Let's find, for In3Ni2Pd (Cmmm), the pressure at which the lattice parameter a is 5.234 Å, allowing 0.006 Å either way. The calculations are done with PBEsol in SIESTA. The runs available to us cover 0, 3, 6 and 12 GPa, and nothing in between.

First we try 0 GPa, which gives 5.363 Å.
Here is the reasoning. The value is too high, and pressure usually shortens the lattice parameters. Following that, we pick 3 GPa and get 5.331 Å.
A straight line through the last two runs hits the target at about 12.1 GPa. The nearest available setting is 12 GPa, and there we get 5.235 Å.
That is within the tolerance, so we stop.